# Dependence of the volume per atom of SnSiO4 (Pmn2_1) on biaxial strain in the (001) plane

The aim is the biaxial strain in the (001) plane giving SnSiO4 (Pmn2_1) a volume per atom of 9.87 Å³, within 0.02 Å³, found by PET-MAD-S 1.6 calculations in UPET. The computed data cover only the settings -2.4, -1.2, 0, +1.2 and +2.4 %.

The search starts at +1.2 %, with 9.99 Å³.

With the current value too high, the search moves to 0 %, because stretching a crystal usually gives it more volume. This setting gives 9.88 Å³.

This meets the target within the tolerance and concludes the search.